Using GPAW 26.7.0 with LDA, we determined which number of layers brings the minimum direct gap of GaSe (P6_3mc) to 1.071 eV, allowing a deviation of 0.050 eV. The crystal structures had previously been relaxed with r2SCAN+D3(BJ). Runs are available at 1, 2, 3 and 4 layers and at no other settings.

The initial setting of 1 layer results in 2.036 eV. Since the first run was made at an extreme setting and the value obtained was too high, the remaining settings all lie on one side. Of these, 3 layers is the next, and it gives 1.229 eV. The change is in the correct direction but too small. A run at 4 layers, further along, gives 1.081 eV. With the target of 1.071 eV now matched within the tolerance, the search ends after three runs.

The table below lists all the calculations described above in the order in which they were carried out.

| layers | minimum direct gap (eV) |
|---|---|
| 1 | 2.036 |
| 3 | 1.229 |
| 4 | 1.081 |